Our goal here: a strain normal to the plane of 2.10 % for FeNi (P4/mmm), within 0.30 %, by choosing the right biaxial strain in the (001) plane. All runs are done with EAM in LAMMPS 22 Jul 2025. You can pick from -2, -1, +1 and +2 %, and no other settings are possible for the runs.

At −2 %, our first calculation gives 2.97 %. A value that is too high has to be corrected, and because a crystal that is stretched in a plane usually gets thinner across it, the correction means going to +1 %. That run gives −1.56 %. A straight line through the last two runs reaches the target at about −1.4 %. The nearest setting available is −1 %, which gives 1.51 %. Between −2 % and −1 % there is no further setting to try, and neither of them lands within the tolerance of the target. Of the two, −1 % comes closest with 1.51 %. If we draw a straight line between the results, 2.10 % is reached at about −1.4 %.